Here the search runs over 10 films with (110) faces, seeking an ionisation energy of 4.6 eV within 0.1 eV. We compute one candidate at a time, with r2SCAN in GPAW.

From earlier calculations, the candidates have these values of band gap:

| candidate | crystal structure | film | band gap (eV) |
|---|---|---|---|
| BeSiAs2(110) | I-42d | 7.5 Å | 0.750 |
| InAs(110) | zinc blende | 8.6 Å | 1.162 |
| SiGeO4(110) | I4_1md | 4.3 Å | 3.899 |
| CuBr(110) | zinc blende | 10.1 Å | 1.350 |
| SnTe(110) | rock salt | 9.1 Å | 0.707 |
| CdSnP2(110) | I-42d | 8.3 Å | 1.148 |
| SiGe(110) | zinc blende | 11.8 Å, H-capped | 1.214 |
| ZnS(110) | zinc blende | 7.6 Å | 3.023 |
| ZnTe(110) | zinc blende | 17.1 Å | 2.062 |
| MgSe(110) | zinc blende | 16.8 Å | 3.370 |

For films with (110) faces, previous results suggest that the ionisation energy is mostly higher where the band gap is larger. The choice is guided by this.

For the first candidate, ZnTe(110), the calculation gives 5.4 eV. The value exceeds the target, so we turn to a crystal with a smaller band gap. For CuBr(110), at 1.350 eV, the result is 5.2 eV. The result lies above the target. We therefore move to SnTe(110), with a smaller band gap of 0.707 eV, and obtain 4.6 eV. This is the crystal we were looking for, and the search ends here.